Search for the biaxial strain in the (001) plane that gives NaSr2LaTi4O12 (P-42m) a target minimum direct gap

Target: a minimum direct gap of 2.36 eV for NaSr2LaTi4O12 (P-42m), within 0.01 eV, reached by adjusting the biaxial strain in the (001) plane. Each run is a revPBE+U calculation in the unnamed code. The available settings are limited to -1.6, -0.8, 0, +0.8 and +1.6 %.

A first run at 0 % gives 2.29 eV. This is too low. With one run, the direction is not yet known, so a second run is made at −1.6 %, giving 2.36 eV. The target of 2.36 eV is met within the tolerance. The search is complete after two runs.